Finding the strain along [001] under uniaxial stress at which HfTi3Si4 (Pm) reaches a chosen uniaxial stress

Problem: at which strain along [001] under uniaxial stress does the uniaxial stress of HfTi3Si4 (Pm) reach −4.63 GPa, within 0.40 GPa? We answer this with PBEsol calculations in VASP. Calculations are available only at the following settings: -2.4, -1.2, +1.2 and +2.4 %.

The first run, at +1.2 %, gives 2.09 GPa. Recall that more stretching needs more tensile stress. The value so far being too high, the next run takes −1.2 %, and the result is −2.18 GPa. Fitting a straight line to the last two results puts the target at roughly −2.6 %. Running at −2.4 %, the nearest setting, gives −4.41 GPa. Since this result is within the tolerance of the target, no further run is needed.

All of the runs discussed in the steps above are summarised in the table that follows, in the order they were made.

\begin{tabular}{lr}
\hline
strain (\%) & uniaxial stress (GPa) \\
\hline
1.2 & 2.09 \\
-1.2 & -2.18 \\
-2.4 & -4.41 \\
\hline
\end{tabular}